### Strain along a shortest lattice vector under uniaxial stress as a control on the mean nearest-neighbour distance of ZrHf3Se8 (single layer)

At which strain along a shortest lattice vector under uniaxial stress does the mean nearest-neighbour distance of ZrHf3Se8 (single layer) reach 2.6881 Å, within 0.0005 Å? We answer this with PBE calculations in GPAW 26.7.0. The choice of settings is limited to 0, +1.5, +3 and +6 %.

Starting at +6 % gives 2.6751 Å. The first result, taken at an end of the range, was too low. This leaves only one direction open. Running with +3 % gives 2.6840 Å. The last two runs define a line that meets the target near +1.6 %. Running at +1.5 %, the nearest setting, gives 2.6879 Å. This meets the target of 2.6881 Å within the tolerance, and the search stops.